To identify which of 14 crystals that contain germanium reaches a minimum direct gap of 6.93 eV within 0.10 eV, the minimum direct gap is calculated candidate by candidate with r2SCAN as implemented in VASP 6.6.1. The geometries used here had been obtained beforehand by relaxation with PBEsol.

Known values of the mean atomic mass for the candidates are collected in the following table.

| candidate | mean atomic mass (u) |
|---|---|
| Sc2GeTe3Se (Imm2) | 89.2 |
| HfGeO4 (P-4m2) | 52.5 |
| Si3Ge (Pm) | 39.2 |
| CsNaGeBr6 (F-43m) | 78.7 |
| Si9Ge (R3m) | 32.5 |
| KNaGeF6 (F-43m) | 27.6 |
| HfSiGeN4 (Pm) | 47.9 |
| SiGe2SnO8 (P3m1) | 35.0 |
| Ge3PbS4 (Cm) | 69.2 |
| SiGeSn (C2/m) | 73.1 |
| Si9Ge (I-4m2) | 32.5 |
| Si3Ge2 (C2/m) | 45.9 |
| Ru4Si3Ge (R3) | 70.1 |
| Sc2GeTe4 (I-4m2) | 96.1 |

In earlier results for crystals that contain germanium, crystals with a higher mean atomic mass were mostly found to have a smaller minimum direct gap, and this was taken into account in choosing the next candidate.

For Sc2GeTe4, the first crystal calculated, the minimum direct gap comes out as 0.42 eV.

This result is too low, so a crystal with a lower mean atomic mass is taken next: KNaGeF6, with a mean atomic mass of 27.6 u. It gives 6.92 eV.

The target of 6.93 eV is reached within the tolerance, and the search was completed after two runs with this crystal.